### Finding the share of Ge replaced by Si at which TiVGe2 (Pmm2) has the required lattice parameter c

The aim is to find the share of Ge replaced by Si at which the lattice parameter c of TiVGe2 (Pmm2) comes to 5.089 Å, within 0.010 Å, using PET-OMat-S calculations in UPET. The accessible settings are limited to 0, 25, 50, 75 and 100 %, and no intermediate values can be run.

Starting at 100 %, the result is 4.878 Å. Because the opening run used the extreme setting and fell short of the target, the remaining options all lie on one side of it. Next in line is 50 %, with a result of 5.002 Å.

Drawing a straight line through the last two results points to about 15 %. At 25 %, the nearest setting available, the result is 5.051 Å. A straight line through the last two runs reaches the target at about 6 %. The nearest available setting is 0 %, which gives 5.087 Å. The search is complete, since this value is within the tolerance.